Among 10 crystals that contain selenium, we seek one whose formation energy is -1.51 eV/atom, to within 0.03 eV/atom. Each candidate is calculated in turn with PBEsol, using VASP. The known values of the mean atomic mass for the candidates are given in the following table.

| candidate | structure | mean atomic mass (u) |
|---|---|---|
| InGeSbSe4 | I-4m2 | 89.3 |
| Ta4Te5Se | Pm | 144.1 |
| CdHg4Te4Se | P1 | 150.4 |
| Li2AlGaSe4 | I-4 | 53.3 |
| LiNbSe3 | C2/c | 67.4 |
| ZnCu2PbSe4 | I-42m | 89.4 |
| GaBSeO2 | Ima2 | 38.3 |
| Mg4CuSe5 | I4/mmm | 55.6 |
| Pb5Se2S3 | R-3m | 129.0 |
| Al4TeSeS2 | Fmm2 | 47.3 |

Earlier results for crystals that contain selenium show that those with a higher mean atomic mass mostly have a higher formation energy as well. This guides the choice of the next candidate.

For Al4TeSeS2, the first candidate, the formation energy is found to be -0.43 eV/atom.

As the result is too high, we proceed to GaBSeO2, whose mean atomic mass of 38.3 u is lower. The calculation gives -1.50 eV/atom.

The value is within the tolerance of the target, and this crystal is the one sought.